Among 10 films with (110) faces, we seek one whose surface energy is 0.328 J/m², to within 0.050 J/m². Each candidate is calculated in turn with r2SCAN, using GPAW 26.7.0. The mean nearest-neighbour distance of each candidate is known from earlier calculations and is listed in the following table.

\begin{tabular}{lrrr}
\hline
candidate & crystal structure & film & mean nearest-neighbour distance (Å) \\
\hline
GaCuS2(110) & I-42d & 5.6 Å & 2.2397 \\
BSb(110) & zinc blende & 9.2 Å & 2.2321 \\
AlSb(110) & zinc blende & 11.0 Å & 2.6548 \\
TlCuSe2(110) & I-42d & 4.1 Å & 2.4043 \\
Si2GeC(110) & I-42d & 5.3 Å & 1.9753 \\
CdO(110) & rock salt & 6.6 Å & 2.2470 \\
SrS(110) & rock salt & 4.2 Å & 2.8136 \\
CsCl(110) & CsCl type & 14.1 Å & 3.5526 \\
SnSe(110) & rock salt & 10.5 Å & 2.8728 \\
SrCaTe2(110) & P4/mmm & 16.2 Å & 3.2280 \\
\hline
\end{tabular}

Among films with (110) faces, a larger mean nearest-neighbour distance has mostly gone together with a lower surface energy in earlier results. We use this tendency to choose among the candidates. For Si2GeC(110), the first candidate, the surface energy is found to be 1.519 J/m². The value lies above the target, which points to a crystal with a larger mean nearest-neighbour distance. For SrCaTe2(110), with 3.2280 Å, the result is 0.328 J/m². The result matches the target of 0.328 J/m² within the tolerance, so this is the crystal we were looking for.